Which biaxial strain in the (110) plane gives CaO (rock salt) a volume per atom of 13.421 Å³, within 0.030 Å³? This is determined with rigid-ion Morse in LAMMPS. No settings other than -3.6, -2.4, -1.2 and 0 % are available for runs.

At 0 % the result is 13.608 Å³. The current value is too high. It is known that stretching a crystal usually gives it more volume. The next setting is therefore -1.2 %, giving 13.411 Å³.

The result is within the tolerance, and the search stops. Interpolation between the runs puts exactly 13.421 Å³ at about -1.14 %.